## Searching crystals of two elements for a target maximum zone-centre phonon frequency without LO shift

We look for a maximum zone-centre phonon frequency without LO shift of 123 cm⁻¹, within 6 cm⁻¹, among 9 crystals of two elements. One crystal is calculated at a time. The method is SevenNet-0, and the program is SevenNet.

For every candidate, the mean atomic mass is already available. The list follows.

| candidate | structure | mean atomic mass (u) |
|---|---|---|
| Sr2Ge | P6_3/mmc | 83 |
| RuGe | CsCl type | 87 |
| MgSe | wurtzite | 52 |
| Mo3Sn | P6_3/mmc | 102 |
| CoRu11 | Pmm2 | 98 |
| Rh2W | Cmcm | 130 |
| SiO2 | P4_12_12 | 20 |
| Nb2W3 | I4/mmm | 147 |
| Fe3Pd | Cu3Au type | 68 |

The choice of candidate relies on earlier results for crystals of two elements. In those results, the maximum zone-centre phonon frequency without LO shift is mostly lower where the mean atomic mass is higher. The first candidate is Fe3Pd. Its maximum zone-centre phonon frequency without LO shift comes out as 223 cm⁻¹. The value is too high. The next crystal, Sr2Ge, has a higher mean atomic mass of 83 u. The result is 123 cm⁻¹. This crystal is the one that was searched for.